Crystals that contain vanadium: screening by formation energy

Target: a formation energy of -0.889 eV/atom ± 0.090 eV/atom, sought among 12 crystals that contain vanadium. Each candidate is a separate PBEsol calculation in VASP 6.6.1. Earlier calculations give the following values of mean nearest-neighbour distance for the candidates:

```json
[
  {"candidate": "NbVMo2O8 (P2/m)", "mean nearest-neighbour distance (Å)": 1.957},
  {"candidate": "Nb4VRuN6 (P3m1)", "mean nearest-neighbour distance (Å)": 2.129},
  {"candidate": "TaNb2VS10 (Cm)", "mean nearest-neighbour distance (Å)": 2.301},
  {"candidate": "LaVN2 (P4/mmm)", "mean nearest-neighbour distance (Å)": 2.336},
  {"candidate": "HfTiV2C2N2 (P4/mmm)", "mean nearest-neighbour distance (Å)": 2.060},
  {"candidate": "Sr2VInO6 (P4/mmm)", "mean nearest-neighbour distance (Å)": 2.095},
  {"candidate": "TiVSi (R3m)", "mean nearest-neighbour distance (Å)": 2.416},
  {"candidate": "NbVIr2O8 (Immm)", "mean nearest-neighbour distance (Å)": 1.961},
  {"candidate": "Ti2VWSe8 (Cmm2)", "mean nearest-neighbour distance (Å)": 2.448},
  {"candidate": "VCrF6 (R-3)", "mean nearest-neighbour distance (Å)": 1.918},
  {"candidate": "VAgS2 (R3m)", "mean nearest-neighbour distance (Å)": 2.454},
  {"candidate": "MgV3Cu3Pd (P4mm)", "mean nearest-neighbour distance (Å)": 2.570}
]
```

The choice was guided by earlier results for crystals that contain vanadium: where the mean nearest-neighbour distance is larger, the formation energy is mostly higher as well. A first calculation for TaNb2VS10 returns -0.576 eV/atom. As the result exceeds the target, the next candidate has a smaller mean nearest-neighbour distance. Nb4VRuN6 (2.129 Å) yields -0.905 eV/atom. The result for Nb4VRuN6, -0.905 eV/atom, satisfies the target, and the search ends after two runs.